**Selection of a crystal from crystals that contain antimony by its effective hole mass**

An effective hole mass of 8.46 mₑ, with a tolerance of 0.06 mₑ, is to be found among 14 crystals that contain antimony. Each candidate is calculated separately with PBEsol in VASP. Values of minimum direct gap known from earlier calculations are listed below for each candidate:

```
candidate       structure  minimum direct gap (eV)
NaHf2SbO6           I-42m                      1.8
Al3GaSbAs3           Ima2                      0.5
InAlSb2             P-4m2                      0.5
Sc2AlGaSb4           P3m1                      0.6
InB4Sb4P              I-4                      1.1
Ga5SbAs2P2             Cm                      0.5
ZnSiSbAs       I2_12_12_1                      0.3
CsSb4F13              I-4                      4.7
Al4InSb5              R3m                      0.8
Al3Ga3Sb2As3P          Cm                      1.0
ZnSiSbP        I2_12_12_1                      0.4
Al5InSb4As2            Cm                      0.5
Al6Sb3AsP2             Cm                      0.4
Al2InSb2As             Cm                      0.5
```

Since earlier results for crystals that contain antimony show that a larger effective hole mass is mostly found together with a larger minimum direct gap, the candidates were chosen accordingly. A first calculation for Al6Sb3AsP2 yields 0.21 mₑ. To bring the result up, CsSb4F13 was tried, having a larger minimum direct gap of 4.7 eV. It gives 8.49 mₑ. With the target of 8.46 mₑ matched within tolerance, the search ends at this crystal after two runs.